Question: at which biaxial strain in the (0001) plane does the in-plane stress of MnFeCo4Ni2 (P3m1) reach 9.24 GPa, within 1.00 GPa? Calculations with PBEsol in the unnamed plane-wave code are used to find out. The available settings are -2, -1, +1 and +2 %, and no others can be run.

Run 1, at −2 %, yields −11.60 GPa.

More stretching needs more tensile stress. With the value too low, that points to +1 % as the next setting. Result: 4.79 GPa.

Drawing a straight line through the two latest results points to roughly +1.8 %. At +2 %, the nearest setting, the value is 8.94 GPa.

Close enough to 9.24 GPa. Stopped after three runs.